**Biaxial strain in the (0001) plane and the volume per atom of WMo2 (CdI2 type): locating a target value**

Find the biaxial strain in the (0001) plane for which the volume per atom of WMo2 (CdI2 type) equals 15.992 Å³, within 0.030 Å³. The calculations use EAM and run in LAMMPS 22 Jul 2025. Only the following settings can be computed: 0, +1.2, +2.4 and +3.6 %.

We start at 0 %. The result is 15.799 Å³.

We have a value that is too low. It is known that stretching a crystal usually gives it more volume. This points to +1.2 % as the next setting. That run gives 16.012 Å³. This value is close enough to the target of 15.992 Å³. The search stops here.